# Finding a crystal with a given Young's modulus among crystals of three elements

Here the question is which of 12 crystals of three elements reaches a Young's modulus of 119 GPa, give or take 8 GPa. The Young's modulus is computed for one candidate at a time, with CHGNet 0.3.0 in the chgnet package.

Earlier calculations provide the mean nearest-neighbour distance of all candidates, listed here.

| candidate | structure | mean nearest-neighbour distance (Å) |
|---|---|---|
| GeSiC2 | P-4m2 | 1.9239 |
| TaW2O8 | Cmmm | 1.9651 |
| PtTeS | F-43m | 2.5218 |
| TaV3O8 | C2/m | 1.9558 |
| Y2Si2O7 | C2/m | 1.7576 |
| Ta3VO8 | P2/m | 1.9761 |
| W2MoO9 | P-3m1 | 1.9269 |
| Na2NiF6 | Fm-3m | 1.9933 |
| Y2AlN3 | Immm | 2.2531 |
| TaSbO4 | Cmmm | 2.0502 |
| CsSnF3 | cubic perovskite | 2.5801 |
| Ba2ZrO4 | I4/mmm | 2.2803 |

The choice is guided by earlier results for crystals of three elements, in which a larger mean nearest-neighbour distance mostly goes with a lower Young's modulus. We start with Y2Si2O7, which gives 135 GPa. The result is too high. Going to a larger mean nearest-neighbour distance leads us to W2MoO9 (mean nearest-neighbour distance 1.9269 Å), with a result of 230 GPa. Contrary to the rule of thumb, W2MoO9 takes us away from the target. More than the mean nearest-neighbour distance is at play, so the search continues. Because the last result is too high, the next choice is Ba2ZrO4, a crystal with a larger mean nearest-neighbour distance (2.2803 Å). It gives 116 GPa. This crystal meets the target within the tolerance, and no further candidates need to be checked.